Which biaxial strain in the (001) plane gives Ga2SbAs (Pmm2) the wanted density

To find the biaxial strain in the (001) plane that gives Ga2SbAs (Pmm2) a density of 5.225 g/cm³ within 0.010 g/cm³, I ran PBE calculations in GPAW 26.7.0. Runs are possible only at -2, -1, 0, +1 and +2 %.

The first run, at -2 %, gives 5.309 g/cm³. The value so far is too high. Since stretching a crystal usually lowers its density, the next run was -1 %, which gave 5.247 g/cm³.

The value moved toward the target but did not reach it. At +1 %, further along, it is 5.131 g/cm³. With the target between the results at -1 % and +1 %, the next setting is 0 %, giving 5.189 g/cm³. The search ends without a setting inside the tolerance. -1 % and 0 % are neighbours, and 5.225 g/cm³ falls between their results, yet both miss it. -1 % comes closest with 5.247 g/cm³. Interpolating linearly between the two gives about -0.6 % for 5.225 g/cm³.